This section asks which strain along [110] under uniaxial stress gives BN (zinc blende) a band gap of 4.185 eV, within 0.020 eV, and answers it with PBEsol calculations in FLEUR. Calculations can be done at -3, -2, -1 and 0 % and at no other setting.

The search begins at 0 %, with a result of 4.288 eV. A value that is too high at the outermost setting leaves a single direction open. The search therefore continues with -1 % and obtains 4.196 eV. This is within the tolerance, and the search ends.